Which of 9 crystals that contain gallium has a minimum direct gap of 3.675 eV, within 0.100 eV? The minimum direct gap is calculated for one candidate at a time, with PW91 in FLEUR MaX-R8.1. All calculations were performed on structures previously relaxed with PBE.

Below, the mean atomic mass, already known for every candidate, is listed.

| candidate | mean atomic mass (u) |
|---|---|
| YGaO3 (R-3c) | 41.3 |
| AlGaSbAs (R3m) | 73.3 |
| GaInP2 (P-4m2) | 61.6 |
| ScGaO3 (R3c) | 32.5 |
| GaAgSe2 (I-42d) | 83.9 |
| Sc2GaN3 (P-3m1) | 33.6 |
| GaInP2 (P3m1) | 61.6 |
| GaBP2 (P-4m2) | 35.6 |
| Ga2MoO6 (P4_2/mnm) | 36.8 |

In the earlier results for crystals that contain gallium, the minimum direct gap was mostly smaller for crystals whose mean atomic mass is higher. This trend guided the order in which candidates were examined.

For the first candidate, Ga2MoO6, a value of 0.614 eV is found.

A crystal with a lower mean atomic mass is required, as the last value is too low. ScGaO3, whose mean atomic mass is 32.5 u, yields 3.672 eV.

The target 3.675 eV is thereby met, so this crystal was taken as the one looked for.